Which pressure gives Mg (hcp) a lattice parameter c of 5.116 Å, within 0.004 Å? Calculations with MEAM in LAMMPS 22 Jul 2025 will tell us. Our options for the calculation are 0, 0.5, 1 and 2 GPa. Any answer has to be one of these.

Starting with 0 GPa, the result is 5.197 Å. We are too high at this point. The physics helps here: pressure usually shortens the lattice parameters. So we move to 0.5 GPa, and that gives 5.175 Å. A straight line through the last two runs hits the target at about 1.84 GPa. The nearest available setting is 2 GPa, and there we get 5.116 Å. Here the result is inside the tolerance, and the search is done after three runs.